The question is at which strain along [0001] under uniaxial stress the density of SiGe6Sn (P3m1) comes to 5.049 g/cm³, within 0.009 g/cm³. It was answered by calculations with PET-MAD-S 1.6 using UPET 0.3.1. Runs are restricted to the settings -1.5, 0, +1.5 and +3 %.

A first run was made at 0 % and gave 5.024 g/cm³. The result up to this point was too low. This, together with the fact that stretching a crystal usually lowers its density, led to -1.5 % being calculated next, and 5.067 g/cm³ was obtained. The search ended without a suitable setting. The target of 5.049 g/cm³ lies between the results for the neighbouring settings -1.5 % and 0 %, but neither is within the tolerance. The closer of the two is -1.5 %, with 5.067 g/cm³, and a straight line between the two results reaches the target at about -0.9 %.